## Tuning the lattice parameter a of V2ZnO6 (C2/m) by pressure

The aim here is to find the pressure at which V2ZnO6 (C2/m) has a lattice parameter a of 9.10 Å, to within 0.01 Å. The runs were done with PBEsol in GPAW 26.7.0. Calculations are available only at the following settings: 0, 2, 4, 6 and 8 GPa.

A first calculation at 0 GPa yields 9.25 Å. The value so far is too high. Since pressure usually shortens the lattice parameters, the next setting to try is 4 GPa, which gives 9.15 Å. From the last two runs, a linear estimate places the target at about 6.0 GPa. At 6 GPa, the closest available setting, the result is 9.11 Å. The run at 6 GPa gives 9.11 Å, which lies within tolerance of the target, so the search stops after three runs.